At which pressure does the volume per atom of AuTe2Cl (Cmcm) reach 27.56 Å³, within 0.09 Å³? Calculations with PET-OMat-S in UPET are used to answer this question. Within this study, a crystal can be computed at 0, 0.5, 1, 1.5 and 2 GPa only.

The search begins at 0 GPa, where the result is 28.35 Å³.

It is well established that pressure lowers the volume per atom. As the current result was too high, the setting 0.5 GPa was the sensible next choice, and it returned 27.82 Å³.

Direction correct, distance too short: the next run goes on to 1.5 GPa and gives 26.98 Å³.

Drawing a straight line through the last two points places the target near 0.81 GPa. The run is made at 1 GPa, the nearest possible setting, and returns 27.38 Å³.

None of the available settings reproduces 27.56 Å³ within the tolerance. The two adjacent settings 0.5 GPa and 1 GPa give results on either side of it. The closest is 1 GPa, at 27.38 Å³, while a straight line drawn between the two results crosses the target at approximately 0.80 GPa.

The following table summarises each of these runs in turn, from the first to the last.

| pressure (GPa) | volume per atom (Å³) |
|---|---|
| 0 | 28.35 |
| 0.5 | 27.82 |
| 1.5 | 26.98 |
| 1 | 27.38 |